Search over biaxial strain in the (0001) plane for MgZnO2 (R-3m). Target longitudinal speed of sound: 6.52 km/s within 0.04 km/s. Each run is a PBEsol calculation in Quantum ESPRESSO. The choice is limited to 0, +1.5, +3 and +4.5 %. Runs at other settings are not possible.

Run 1, at 0 %: 7.34 km/s. An extreme setting was used for the first run. The value it gave was too high. The search can only move one way from there. +3 % came next. It gave 6.83 km/s. Drawing a straight line through the two latest runs points to about +4.8 %. So the next run is at +4.5 %, which gives 6.54 km/s. This lies within the tolerance. The search ends.